## Screening crystals that contain titanium for a target mean nearest-neighbour distance

We have 13 crystals that contain titanium and want one with a mean nearest-neighbour distance of 2.113 Å, allowing 0.030 Å. Calculations with PET-MAD-S 1.6 in UPET 0.3.1 are made for one candidate at a time. Each candidate's mean atomic mass is already available. The table below collects these values.

```
candidate          mean atomic mass (u)
Ti3Au (Pm-3n)                     85.14
LaTiO3 (Pnma)                     46.95
TiO2 (P6_3/mmc)                   26.62
MgTi11Si8 (P4/m)                  38.78
Ti2CS (P6_3/mmc)                  34.95
Ti3CN2 (Cmmm)                     30.60
TiC (zinc blende)                 29.94
Zr2HfTiN4 (I-4m2)                 58.10
TiTa (P4/mmm)                    114.41
YTi2AlN4 (P-42m)                  33.46
Ti3TaSi4 (Pmmm)                   54.61
TiNbRu2O8 (P2/m)                  39.24
TiSi2 (I4/mmm)                    34.68
```

We let earlier results for crystals that contain titanium guide the choice. In those, a higher mean atomic mass mostly came with a larger mean nearest-neighbour distance.

The search opens with Zr2HfTiN4. Its mean nearest-neighbour distance is 2.222 Å.

This is too high, so we turn to a crystal with a lower mean atomic mass: LaTiO3, whose mean atomic mass is 46.95 u. It gives 2.099 Å.

This value is within the tolerance, so this crystal is the one we wanted.